Goal: a lattice parameter c of 9.40 Å (within 0.01 Å) for HfTaNbN3 (Imm2), reached by changing the pressure. Calculations were done with PBEsol in VASP. Only the settings 0, 4, 8 and 16 GPa were available for the runs.

We started at 0 GPa, which gave 9.50 Å.
Because pressure usually shortens the lattice parameters and the last result was too high, the next setting followed directly: 4 GPa. Its run gave 9.45 Å.
Following a straight line through the last two points, the target should be reached near 8.0 GPa. We used 8 GPa, the nearest available setting, and obtained 9.40 Å.
This was within the tolerance, so the search ended after three runs.

All runs described above are listed below in the order in which they were made.

```
pressure (GPa),c (Å)
0,9.50
4,9.45
8,9.40
```